The question here is which of 15 crystals of space group P6_3/mmc has a volume per atom of 9.64 Å³, within 0.70 Å³. The volume per atom is calculated with PBE+rVV10L in VASP, one candidate at a time. Each candidate's mean atomic mass is known in advance and appears in the table below.

| candidate | mean atomic mass (u) |
|---|---|
| BaAgAs | 106.71 |
| BN | 12.41 |
| WS2 | 82.65 |
| WTe2 | 146.35 |
| Y2In | 97.54 |
| BaAgBi | 151.39 |
| TaS2 | 81.69 |
| SnS2 | 60.94 |
| Cu3Sn | 77.34 |
| Ge | 72.63 |
| MoN | 54.98 |
| Ag | 107.87 |
| MoS2 | 53.36 |
| Sc2In | 68.24 |
| RuSe2 | 86.34 |

Earlier results for crystals of space group P6_3/mmc show that those with a higher mean atomic mass mostly have a larger volume per atom. This guides the choice of the next candidate.

Starting with RuSe2, we obtain 20.38 Å³. Since the result exceeds the target, the next choice is BN, whose mean atomic mass of 12.41 u is lower. It yields 9.37 Å³. This crystal meets the target of 9.64 Å³, and the search stops after two runs.